This search asks at which pressure the density of NiAg2Sn (Heusler) reaches 10.364 g/cm³, within 0.040 g/cm³. PBEsol calculations in VASP 6.6.1 answer it. The data set contains runs at 0, 3, 6 and 12 GPa only.

At 0 GPa, the first calculation yields 10.006 g/cm³.
Because the value is too low and pressure raises the density, the search chooses 3 GPa next. That run returns 10.247 g/cm³.
The value moves toward the target without reaching it. We continue to 12 GPa and obtain 10.852 g/cm³.
A straight line through the last two runs reaches the target at about 4.7 GPa. The nearest available setting is 6 GPa, which gives 10.465 g/cm³.
The search ends without a match. The target of 10.364 g/cm³ lies between the results for the neighbouring settings 3 GPa and 6 GPa, yet both miss the tolerance. Of the two, 6 GPa comes closest with 10.465 g/cm³. Linear interpolation puts the target at roughly 4.6 GPa.